## Sr2PdO3 (Immm): adjusting strain along [001] under uniaxial stress to reach a given volume per atom

Target: a volume per atom of 14.69 Å³ for Sr2PdO3 (Immm), to within 0.01 Å³, by varying the strain along [001] under uniaxial stress. Calculations were done with WC in SIESTA 5.4.2. We can carry out calculations at -1, 0, +1 and +2 %, and at no other settings.

The first run, at 0 %, gives 14.77 Å³. The value so far is too high. Since stretching a crystal usually gives it more volume, the next run uses -1 %, which gives 14.69 Å³. This is close enough to 14.69 Å³, and the search ends after two runs.